We want the volume per atom of Al5As2P3 (I-4m2) to be 21.220 Å³, within 0.030 Å³. The question is which biaxial strain in the (110) plane gives this. Calculations with r2SCAN in the unnamed plane-wave code answer it. Only the following settings can be computed: -2.25, -1.5, -0.75 and 0 %.

At 0 %, the first calculation gives 21.452 Å³. The value so far is too high. We know that stretching a crystal usually gives it more volume. So the next setting is -0.75 %, on the side this points to. It gives 21.283 Å³. Right direction, not far enough. Next is -1.5 %, which gives 21.110 Å³. No setting meets the tolerance. The target 21.220 Å³ falls between the results for -1.5 % and -0.75 %, which are neighbouring settings. The closer of the two is -0.75 %. It gives 21.283 Å³. A linear estimate puts the target at about -1.02 %.